Finding the pressure that gives CuAg2Sn (Pmm2) the wanted lattice parameter c

So, for CuAg2Sn (Pmm2), we're looking for the pressure where the lattice parameter c comes out at 4.81 Å, within 0.01 Å. Each run is a PET-MAD-S 1.6 calculation in UPET. Our options for the calculation are 0, 5, 10, 15 and 20 GPa. Any answer has to be one of these.

First we try 20 GPa, which gives 4.76 Å.

We are too low at this point. The physics helps here: pressure usually shortens the lattice parameters. So we move to 10 GPa, and that gives 4.86 Å.

A straight line through the last two runs hits the target at about 15.0 GPa. The nearest available setting is 15 GPa, and there we get 4.81 Å.

Here the result is inside the tolerance, and the search is done after three runs.

Here are all the runs from above, listed in the order they were done.

| pressure (GPa) | c (Å) |
|---|---|
| 20 | 4.76 |
| 10 | 4.86 |
| 15 | 4.81 |